## Searching crystals of space group C2/m for a chosen band gap

We have 9 crystals of space group C2/m. We want one with a band gap of 2.599 eV, give or take 0.090 eV. Each candidate is calculated separately with PBEsol+D3 in GPAW. Keep in mind how the structures were prepared. They were relaxed earlier with PBE+D3(BJ). The table below lists the mean atomic mass of every candidate. These values are already known.

\begin{tabular}{lr}
\hline
candidate & mean atomic mass (u) \\
\hline
Ga3SeS2 & 58.7 \\
CdHgBr4 & 105.4 \\
InSe & 96.9 \\
GaCuI4 & 106.8 \\
InBr3 & 88.6 \\
Mg2BrCl3 & 39.1 \\
BiSbTeSe2 & 123.3 \\
SnSeS & 76.6 \\
GaIn2Se3 & 89.4 \\
\hline
\end{tabular}

For crystals of space group C2/m, a higher mean atomic mass mostly goes with a smaller band gap. Earlier results show this. It helps us pick the next candidate. We start with GaCuI4. The calculation gives 0.000 eV. The value lies below the target. The next candidate should have a lower mean atomic mass. Ga3SeS2 has 58.7 u, and it gives 1.122 eV. The target is higher than this. We move to a crystal with a lower mean atomic mass. That is Mg2BrCl3, at 39.1 u. The result is 5.026 eV. This search ends without finding the wanted crystal. The results so far narrow the mean atomic mass down to a range. The search rule narrows it in the same way. That range runs from 39.1 u to 58.7 u. No untried candidate has a mean atomic mass inside it. The closest we came was Ga3SeS2, at 1.122 eV.